# The heat capacity at 300 K of crystals that contain tin: a targeted search

Calculations with PET-OMAD-S in UPET are used to identify which of 12 crystals that contain tin has a heat capacity at 300 K of 25.71 J/(K·mol of atoms), within 0.30 J/(K·mol of atoms). The candidates are treated one at a time. For each candidate, the volume per atom has been obtained in earlier calculations. These values are as follows.

\begin{tabular}{lr}
\hline
candidate & volume per atom (Å³) \\
\hline
ScNi2Sn (Heusler) & 14.705 \\
SnSb (rock salt) & 28.124 \\
SnSe (rock salt) & 26.283 \\
Pd3Sn (Cu3Au type) & 15.668 \\
Zr3HfNi4Sn4 (P-43m) & 18.563 \\
Li2AgSn (F-43m) & 17.003 \\
ScCuSn (half-Heusler) & 19.361 \\
Mg8GeSn3 (Pm-3m) & 24.507 \\
Li2CuSn (F-43m) & 14.954 \\
PtSnO4 (P2/m) & 11.485 \\
HfSn3O8 (Immm) & 12.251 \\
Nb6IrSn (Pm-3) & 17.407 \\
\hline
\end{tabular}

For crystals that contain tin, earlier results indicate that the heat capacity at 300 K is mostly higher where the volume per atom is larger. The choice of the next candidate follows this. A first calculation for Zr3HfNi4Sn4 yields 23.80 J/(K·mol of atoms). Since the value is too low, a candidate with a larger volume per atom follows, namely Mg8GeSn3 with 24.507 Å³. The calculation gives 23.96 J/(K·mol of atoms). As the value falls short of the target, the next candidate is chosen with a larger volume per atom. This is SnSb (28.124 Å³), which yields 25.42 J/(K·mol of atoms). Having reached the target after three runs, the search ends with this crystal.